At which biaxial strain in the (010) plane does the minimum direct gap of HfSi2GeO8 (Pm) reach 1.915 eV, within 0.010 eV? Calculations with optB86b-vdW in VASP 6.6.1 are used to answer this. For the structures themselves, a prior relaxation with PBEsol was used. Calculations are available at -1.5, 0, +1.5 and +3 % and at no other settings.

The first run, at 0 %, gives 2.013 eV.

Too high as it stands, the result leaves open which direction to take, so a second calculation follows at +1.5 %. It yields 1.915 eV.

Since this falls within the tolerance, the search is complete.